**Locating the strain along [001] under uniaxial stress that yields the required volume per atom in K2MgHfO4 (C2/m)**

Runs with PET-OMat-S in UPET are used to determine the strain along [001] under uniaxial stress at which K2MgHfO4 (C2/m) has a volume per atom of 13.895 Å³, within 0.020 Å³. Runs can be carried out at -2, -1, 0, +1 and +2 %, and nowhere in between.

At 0 %, the first calculation gives 13.927 Å³. At this stage the result is too high. It is known that stretching a crystal usually gives it more volume, so the search moved to -1 %, which gave 13.850 Å³. The search ends without a match. Settings -1 % and 0 % are neighbours whose results bracket 13.895 Å³, yet both fall outside the tolerance. Of the two, 0 % comes closest at 13.927 Å³. Linear interpolation puts the target at roughly -0.4 %.